Searching crystals of space group Cm for one with a wanted Young's modulus

I looked for a crystal with a Young's modulus of 22 GPa, within 5 GPa, among 12 crystals of space group Cm, working through them one at a time with SevenNet-0 in SevenNet.

The table below lists the mean nearest-neighbour distance of each candidate, taken from earlier calculations.

```
candidate    mean nearest-neighbour distance (Å)
Mg3In2GeO8                                  1.97
Mg3Zn3Cd2O8                                 2.02
Si3GeC                                      2.02
Zn2Al3InO8                                  1.93
Hf2TiVO8                                    1.91
NaYSeS                                      2.83
Al2Ga2SiO8                                  1.81
Si4Ge5Sn                                    2.44
AlGa4P5                                     2.38
AlIn3Sb2P2                                  2.58
Zn2PbTe2Se                                  2.66
MgGeO3                                      1.85
```

Among crystals of space group Cm, a larger mean nearest-neighbour distance has mostly gone with a lower Young's modulus in earlier results, which helped decide which candidate to try.

The first candidate was Zn2Al3InO8, with a Young's modulus of 167 GPa. That is too high, so next I took a crystal with a larger mean nearest-neighbour distance: Zn2PbTe2Se, whose mean nearest-neighbour distance is 2.66 Å. It gave 22 GPa. This is therefore the crystal the search was meant to find, reached after two runs.